# Selecting one of the crystals of space group I-4 by its band gap

Which of 16 crystals of space group I-4 has a band gap of 3.63 eV, within 0.20 eV? The band gap is calculated for one candidate at a time, with PBEsol in Quantum ESPRESSO 7.5. The following table shows the volume per atom for each candidate, taken from earlier calculations.

```
candidate   volume per atom (Å³)
BaSrW2O8                    15.5
ZnAgPO4                     13.4
CdSO4                       17.7
Pb9C                        30.1
CaAl2Se4                    25.2
LiIn2CuSe4                  24.8
BeSO4                       11.8
MgHgPb2As4                  29.4
InCuGeSe4                   24.8
ZnCu2PbSe4                  23.4
GaInCu2Se4                  22.7
BeMoO4                      19.7
NaAgRe2O8                   13.6
BeSeO4                      12.9
ZrHfSiGeO8                  10.0
SiGe5Sn2                    25.0
```

Among crystals of space group I-4, a larger volume per atom mostly goes with a smaller band gap, according to earlier results. The search made use of this. The search begins with BeSeO4, which gives 4.30 eV. This is too high. A crystal with a larger volume per atom is next. This is BaSrW2O8, with a volume per atom of 15.5 Å³. It gives 4.45 eV. The value for BaSrW2O8 moved away from the target, against expectation. The volume per atom is therefore not the whole story. The search goes on. Since the value was above the target, we chose a crystal with a larger volume per atom. The choice was CdSO4, at 17.7 Å³, which gave 3.65 eV. This crystal is therefore the one sought.